# The share of Zn replaced by Cd at which MgZn3O4 (Pm) reaches a target lattice parameter c

The question here is which share of Zn replaced by Cd gives MgZn3O4 (Pm) a lattice parameter c of 5.605 Å, to within 0.030 Å. Calculations with r2SCAN, run in GPAW 26.7.0, are used to answer it. The possible settings for a run are limited to 0, 33.3, 66.7 and 100 %, so the answer has to be found among these values.

Starting at 100 %, the result is 6.156 Å. The value obtained at the extreme setting used first is too high. This leaves only the settings on one side to be examined, beginning with 66.7 %, for which the calculation gives 5.995 Å. The change was in the right sense but too small. A run further along, at 33.3 %, returns 5.801 Å. The last step went the right way but not far enough, so the next run is at 0 %, further on. It gives 5.603 Å. This value satisfies the tolerance, so the protocol stops at this point. If the runs are interpolated, the setting for exactly 5.605 Å comes out at roughly 0.3 %.